For Si3Ge (P2_1/m), we look for the pressure giving a volume per atom of 20.231 Å³, accepting results within 0.060 Å³. The calculations use PBE in VASP. No intermediate settings are available, as runs are limited to 0, 1.5, 3 and 4.5 GPa.

The search begins with a run at 0 GPa. The result is 21.134 Å³. At this point the result is too high. It is known that pressure lowers the volume per atom, so the search moves to 1.5 GPa, obtaining 20.764 Å³. A linear estimate from the last two results puts the target at roughly 3.7 GPa, so the next run is at 3 GPa. It gives 20.428 Å³. Drawing a straight line through the two most recent points suggests about 3.9 GPa. The closest setting that can be used is 4.5 GPa, yielding 20.118 Å³. The search ends without a match. Settings 3 GPa and 4.5 GPa are adjacent and bracket 20.231 Å³, yet both results fall outside the tolerance. Of the two, 4.5 GPa comes closest with 20.118 Å³, and linear interpolation places the target at roughly 4.0 GPa.